The goal is to find the strain along [110] under uniaxial stress at which the minimum direct gap of AlIn2As3 (I-4m2) comes to 0.704 eV, give or take 0.004 eV. The tool for this is r2SCAN, run in VASP. The calculations could be run only at -3, -2, -1 and 0 %.

A first run at 0 % returns 0.785 eV.
Starting at one end of the range gave a value above the target. The search can now only go in one direction. It continues with -2 %. The result there is 0.732 eV.
Drawing a straight line through the last two results points to about -3.1 %. The closest setting we can use is -3 %. It gives 0.704 eV.
This meets the target closely enough, and the search ends.

All of the calculations described so far appear below. They are listed in the order they were run.

| strain (%) | minimum direct gap (eV) |
|---|---|
| 0 | 0.785 |
| -2 | 0.732 |
| -3 | 0.704 |